**Adjustment of pressure to reach a specified density for Sc3GaN4 (Pmm2)**

A target density of 4.21 g/cm³ for Sc3GaN4 (Pmm2), within 0.01 g/cm³, is approached by varying the pressure, with each run computed using SevenNet-l3i5 in SevenNet. Calculations were restricted to 0, 2, 4 and 8 GPa.

At 8 GPa, a value of 4.36 g/cm³ is obtained. Because pressure raises the density and the current value was too high, 2 GPa was chosen for the next run, giving 4.21 g/cm³. The target of 4.21 g/cm³ is thus met within the tolerance, and no further runs were required.